## Finding the pressure that gives LaLuO3 (P3m1) the volume per atom we want

For LaLuO3 (P3m1), we look for the pressure that brings the volume per atom to 12.97 Å³, within 0.07 Å³. Each run uses PBEsol in SIESTA. The settings we can actually compute are 0, 4, 8 and 16 GPa, and that is the full list.

We start at 0 GPa and get 14.35 Å³.

Right now we are too high. Here the physics helps: pressure lowers the volume per atom. That points us to 4 GPa, which gives 13.94 Å³.

A straight line through the last two runs hits the target at about 13.5 GPa. The nearest setting we can use is 16 GPa, and it gives 13.01 Å³.

This one lands close enough to 12.97 Å³, inside the tolerance, and the search ends.